The aim is to find, among 9 crystals of space group Cmmm, a crystal with a bulk modulus of 166.20 GPa, to within 4.00 GPa. Each candidate is calculated in turn with PET-OMat-S in UPET 0.3.1. For each candidate, the volume per atom is already known from earlier calculations:

```
candidate,volume per atom (Å³)
Y2MgNiAg,22.5
MnFe14Co,11.4
MgAl3,17.8
Y2MgNiCu,21.0
Y2MgNiAu,22.1
Mn2Co2N,10.2
YNi2Pt3,16.4
CaEuAl8,21.2
TaRuO4,11.5
```

Earlier results for crystals of space group Cmmm show that those with a larger volume per atom mostly have a lower bulk modulus. I use this to guide the choice.

First, Y2MgNiAg: 60.40 GPa. The result is below the target. Next is YNi2Pt3, whose volume per atom is smaller at 16.4 Å³. It gives 165.74 GPa. This crystal fits the requirement. Search complete.